For Hf3Nb3C4 (P3m1), the pressure is varied until the density of states near the Fermi level reaches 0.543 states/eV per atom within 0.005 states/eV per atom. Each run is a vdW-DF-cx calculation in SIESTA. These calculations start from structures that had already been relaxed with r2SCAN. At present, the runs are limited to 0, 4, 8, 12 and 16 GPa.

A first calculation at 4 GPa yields 0.589 states/eV per atom.

The value is above the target. With only one run, the direction is not yet known, so 0 GPa is tried next and gives 0.619 states/eV per atom.

A straight line through the last two runs reaches the target at about 10.1 GPa. The nearest available setting is 12 GPa, which gives 0.543 states/eV per atom.

Since this lies within the tolerance of the target, no further runs are needed.